Screening crystals of space group I4/mmm for a target band gap

The search covers 8 crystals of space group I4/mmm, and ends when a candidate with a band gap of 2.763 eV, within 0.070 eV, is found. Each PBE+D3 calculation is done in SIESTA. Previously calculated values of the mean nearest-neighbour distance are as follows for each candidate.

```
candidate  mean nearest-neighbour distance (Å)
La2TeS2                                 2.9916
SrO2                                    1.8882
BaO2                                    1.9072
Mg4CBr4                                 2.5800
LiAgO                                   1.9810
MgZn2CdO4                               2.1056
LiAuO                                   1.9787
Al2O3                                   1.7820
```

The choice is guided by earlier results for crystals of space group I4/mmm: in these, the band gap is mostly smaller where the mean nearest-neighbour distance is larger.

First, LiAgO is calculated: 1.135 eV. This is too low, so a crystal with a smaller mean nearest-neighbour distance is tried next: Al2O3, whose mean nearest-neighbour distance is 1.7820 Å. It gives 4.252 eV. The last two results, joined by a straight line, reach the target at a mean nearest-neighbour distance of approximately 1.8771 Å. The next candidate is therefore SrO2 (1.8882 Å), giving 2.765 eV. That matches the target of 2.763 eV, and the search stops after three runs.